Tuning the volume per atom of Ga2In2Se3S (P3m1) through the biaxial strain in the (0001) plane

I ask at which biaxial strain in the (0001) plane the volume per atom of Ga2In2Se3S (P3m1) reaches 25.785 Å³, within 0.060 Å³, and answer this with PBE+D3(BJ) calculations in VASP 6.6.1. Only the settings -3, -2, -1 and 0 % could be computed, so the answer has to be chosen from among them.

My first run, at 0 %, gives 26.113 Å³.

At this point my result was too high. It is known that stretching a crystal usually gives it more volume, so the next setting I chose was -2 %, and it yielded 25.375 Å³.

The last two runs, joined by a straight line, put the target at roughly -0.9 %. At -1 %, the nearest available setting, I find 25.750 Å³.

This matches the target of 25.785 Å³ within the tolerance, so I stopped the search after three runs.